**Tuning the density of BaSi2 (CdI2 type) by biaxial strain in the (0001) plane**

I ask at which biaxial strain in the (0001) plane the density of BaSi2 (CdI2 type) reaches 4.36 g/cm³, within 0.01 g/cm³, and answer it with PBE calculations in VASP 6.6.1. Only the settings -4.5, -3, -1.5 and 0 % are open to calculation.

A first calculation at 0 % yields 4.19 g/cm³. With the value too low at this point, I use the fact that stretching a crystal usually lowers its density. Accordingly I run -1.5 % next, which gives 4.28 g/cm³. From the last two runs, a straight line points to about -2.8 %. At -3 %, the nearest available setting, the result is 4.36 g/cm³. With this value inside the tolerance, the search is complete after three runs.

All runs mentioned above appear in the following table in the order of their making.

```
strain (%)  density (g/cm³)
0                      4.19
-1.5                   4.28
-3                     4.36
```